## The mean nearest-neighbour distance of MoTeS (R3m) as a function of pressure

We seek the pressure for which the calculated mean nearest-neighbour distance of MoTeS (R3m) equals 2.506 Å within 0.001 Å. All runs use PBE+D3(BJ) in VASP. Runs can be carried out at 0, 1, 2 and 4 GPa, and at no other setting.

The search starts at 4 GPa. The result there is 2.499 Å.

The current value is too low, and pressure usually brings the atoms closer together. Accordingly, 2 GPa is chosen next. It gives 2.507 Å. The target is reached within the tolerance after two runs, and the search ends here.